Which of 12 films with (11-20) faces that contain sulfur has an electron affinity of 3.98 eV, within 0.05 eV? I calculated the electron affinity with PBEsol in VASP, one candidate at a time.

I started from earlier calculations, which provide the band gap of every candidate, as listed below.

```
candidate,crystal structure,film,band gap (eV)
MgZn2CdS4(11-20),P3m1,5.9 Å,2.54
KInS2(11-20),R-3m,5.8 Å,1.71
Zn5SeS4(11-20),R3m,3.8 Å,2.89
Hg5Te2Se2S(11-20),R3m,6.6 Å,0.72
MgCdS2(11-20),R3m,6.1 Å,2.39
Ge5Te2Se2S(11-20),R3m,8.0 Å,0.57
MgCd3Te2S2(11-20),R3m,10.8 Å,1.30
MgCdSeS(11-20),–,"8 Å, Se at the surface",2.05
InTlS2(11-20),R-3m,5.8 Å,0.86
Zn2SeS(11-20),P3m1,7.8 Å,2.43
ZnAlPS(11-20),R3m,5.7 Å,1.15
CdHgTeS(11-20),R3m,4.4 Å,1.56
```

For films with (11-20) faces that contain sulfur, earlier results show a clear tendency: a larger band gap mostly comes with a smaller electron affinity. I let this guide the choice.

I began with MgZn2CdS4(11-20) and got 3.57 eV.

Since the value is too low, I chose MgCdSeS(11-20), with a band gap of 2.05 eV, which is smaller. The result is 3.95 eV.

That value is what I was looking for, so the search ends with this crystal.